Among 11 crystals that contain tantalum, one with an effective hole mass of 1.9 mₑ is wanted. Results within 0.1 mₑ count as a match. The effective hole mass comes from LDA calculations in SIESTA 5.4.2, done for one candidate after another. The structures used here come from an earlier relaxation with PBE.

We begin with known values. The following table gives the band gap of each candidate from earlier calculations.

<table>
<tr><th>candidate</th><th>structure</th><th>band gap (eV)</th></tr>
<tr><td>KLiTaNbO6</td><td>R3</td><td>2.42</td></tr>
<tr><td>Na2TaAsO6</td><td>R-3</td><td>2.07</td></tr>
<tr><td>Na2TaNbO6</td><td>C2</td><td>3.74</td></tr>
<tr><td>Li6TaNbO16</td><td>C2</td><td>2.02</td></tr>
<tr><td>TaN</td><td>I4_1md</td><td>0.51</td></tr>
<tr><td>Li2TaNbO6</td><td>R3</td><td>3.35</td></tr>
<tr><td>TaPb2BiO6</td><td>Fm-3m</td><td>0.74</td></tr>
<tr><td>Ta3N5</td><td>Cmcm</td><td>1.06</td></tr>
<tr><td>TaAg2AsO6</td><td>R-3</td><td>1.11</td></tr>
<tr><td>TaNbAl2Pb4O12</td><td>I4/mmm</td><td>1.09</td></tr>
<tr><td>Li2TaAsO6</td><td>R3</td><td>2.46</td></tr>
</table>

We use a trend to guide the search. For crystals that contain tantalum, earlier results link a larger band gap to a larger effective hole mass in most cases. The search begins with TaNbAl2Pb4O12. Its effective hole mass is 0.5 mₑ. This is too low. The next choice is Li6TaNbO16, which has a larger band gap of 2.02 eV. Its result is 8.8 mₑ. A straight line through the last two results puts the target at a band gap of about 1.25 eV. Of the remaining candidates, TaAg2AsO6 comes nearest, with 1.11 eV. It gives 1.9 mₑ. The result lies within the tolerance. This crystal is the answer, found after three runs.